Finding the biaxial strain in the (001) plane that gives LiBr (rock salt) a chosen static permittivity

For LiBr (rock salt), we search for the biaxial strain in the (001) plane that brings the static permittivity to 26, accepting any result within 1. All runs use PBE in VASP 6.6.1. Runs are available at -1, 0, +1 and +2 % and at no other settings.

A first calculation at 0 % returns 18.
That is below the target. To learn which way to go we need a second point, and at +1 % the result is 20.
The result moved the right way but is still short of the target, so we go on to +2 %, which gives 27.
With this result inside the tolerance, we stop after three runs.